Among 15 crystals that contain magnesium, one is wanted with a longitudinal speed of sound of 5.882 km/s, give or take 0.100 km/s. The longitudinal speed of sound comes from PET-OMAD-S calculations in UPET 0.3.1, run for one candidate at a time. The table below lists the mean nearest-neighbour distance of each candidate, taken from earlier calculations.

```
candidate,structure,mean nearest-neighbour distance (Å)
Mg5Ge3H,I4/mcm,2.3333
Mg2HgTe2Se,I-4m2,2.6977
MgO,rock salt,2.1092
BaSrMg4Sb4,C2/m,2.9717
MgRh,CsCl type,2.6685
MgCd2Te2Se,P3m1,2.7112
YMg2AsC,P4mm,2.3644
NaMg2AlTe4,I-42m,2.7126
MgZnW2N4,Imm2,2.1229
MgTiIn2N4,P-6m2,2.0726
MgZn2CdTe4,Pm,2.6764
K4Mg4SbP3,I4mm,2.9091
MgZn2Cu,P4/mmm,2.6017
Mg6Te3Se2S,Pm,2.5861
CaMgTe2,P3m1,2.8467
```

In earlier results for crystals that contain magnesium, the ones with a larger mean nearest-neighbour distance mostly had a lower longitudinal speed of sound. This serves as a guide for the search.

The first candidate is CaMgTe2, and its longitudinal speed of sound comes out as 3.080 km/s. To bring the value up, a crystal with a smaller mean nearest-neighbour distance is needed. YMg2AsC, with a mean nearest-neighbour distance of 2.3644 Å, gives 5.936 km/s. This is the crystal that was being looked for, so the search ends here.